How the share of Ni replaced by Pt controls the lattice parameter a of ScNi5 (P6/mmm)

The question here is at which share of Ni replaced by Pt the lattice parameter a of ScNi5 (P6/mmm) reaches 5.082 Å, within 0.020 Å, and we answer it with MACE-MPA-0 calculations in MACE. Now, runs can be done at 0, 20, 60 and 100 %, but not at any other setting.

Beginning at 0 %, the result is 4.768 Å.

An extreme setting was tried first, and its value is too low. The search therefore moves to the remaining side, starting with 60 %, which yields 5.074 Å. That result is within the tolerance, and the search ends.